### Selecting among crystals that contain ruthenium by Debye temperature

Calculations with PBEsol in the unnamed plane-wave code determine the Debye temperature of 13 crystals that contain ruthenium, one at a time, until one comes to 496.7 K, within 8.0 K.

For each candidate, the mean atomic mass is known in advance:

```
candidate            mean atomic mass (u)
TiCuRuW (P4mm)                      99.08
CuRuMo2 (P4mm)                      89.13
AlRu (CsCl type)                    64.03
NbRu4Mo (C2/m)                      98.86
CoRu (Cmcm)                         80.00
Sr3ZrTiRuO9 (P3m1)                  43.13
Al2NiRu (Heusler)                   53.43
AlRuN2 (P-4m2)                      39.02
Al2Ru (Cmcm)                        51.68
Sc2TaNbRu4 (P4/mmm)                 96.01
NbAl2Ru3 (P4/mmm)                   75.01
Nb8Ru (I4/mmm)                      93.81
Ru4SiGe3 (R3)                       81.28
```

For crystals that contain ruthenium, earlier results link the mean atomic mass to the Debye temperature: where the mean atomic mass is higher, the Debye temperature is mostly lower. The choice of candidates follows this.

For Ru4SiGe3, the first candidate, the Debye temperature comes out as 426.3 K.

Too low, so the search moves to a lower mean atomic mass. AlRu, with 64.03 u, gives 533.1 K.

A straight line through the last two points suggests a mean atomic mass of about 69.91 u, so NbAl2Ru3, with 75.01 u, is next. It gives 495.2 K.

After three runs, NbAl2Ru3 gives 495.2 K, which meets the target of 496.7 K.